To identify which of 16 crystals that contain gallium reaches a bulk modulus of 79.9 GPa within 5.0 GPa, the bulk modulus is calculated candidate by candidate with PET-MAD-S 1.6+D3(BJ) as implemented in UPET. As a starting point, the mean nearest-neighbour distance of each candidate, as determined in earlier calculations, is shown below.

```
candidate     structure  mean nearest-neighbour distance (Å)
Ga2CuAgSe4          I-4                                2.438
Al4GaAsP4           R3m                                2.364
AlGa2As3           P3m1                                2.441
LiGaTeS             R3m                                2.352
AlGa6InAs4P4         P1                                2.385
Ga3Se2S              Cm                                2.402
GaAlP2             P3m1                                2.354
Ga8Se7S            P3m1                                2.436
GaInSeS              Cm                                2.445
GaIn3P4           P-43m                                2.440
Y6AlGaN8           C2/m                                2.316
Al4GaAs5             Cm                                2.445
GaRu2P             P2_1                                2.313
GaIn7TeSe7         P3m1                                2.647
Ga2In2SeS3         P3m1                                2.464
GaIn5P6           P-4m2                                2.501
```

Earlier results for crystals that contain gallium show that those with a larger mean nearest-neighbour distance mostly have a lower bulk modulus. This trend was used to guide the choice of candidates.

Calculation of Ga3Se2S as the first candidate yields 34.3 GPa.

The result lies below the target. Accordingly, Y6AlGaN8, whose mean nearest-neighbour distance of 2.316 Å is smaller, is calculated next and gives 170.5 GPa.

From a straight line through the last two points, the target is expected near a mean nearest-neighbour distance of 2.373 Å. Among those remaining, Al4GaAsP4 (2.364 Å) is nearest, and its calculation gives 79.4 GPa.

The target of 79.9 GPa is reached within the tolerance, and the search was completed after three runs with this crystal.